Among 13 crystals of space group R-3m, I looked for one with a mean nearest-neighbour distance of 1.84 Å within 0.03 Å, calculating the mean nearest-neighbour distance with PBEsol in GPAW 26.7.0 for one candidate at a time. I list below the mean atomic mass of each candidate, which is known in advance.

```
candidate  mean atomic mass (u)
RbLuS2                       81
La2AlPt3                    148
ZrPbN2                       82
ZrSiS4                       41
Mn2SeS                       55
NbAlN2                       37
InCuBr4                      83
ScCuF4                       31
MnB2                         26
K4BeP2                       32
PtSn3S8                      67
Pb2SeS                      131
Ca2AsCl                      48
```

Earlier results for crystals of space group R-3m show that those with a higher mean atomic mass mostly have a larger mean nearest-neighbour distance. I used this trend to guide the choice of candidates.

1. The search opened with La2AlPt3, which yielded 2.80 Å.
2. The value exceeds the target. I therefore chose a candidate with a lower mean atomic mass, namely ZrSiS4 (41 u), and obtained 2.44 Å.
3. Since the result is above the target, the next candidate was MnB2, with a lower mean atomic mass of 26 u. This gave 1.85 Å.

This crystal is therefore the one I was looking for.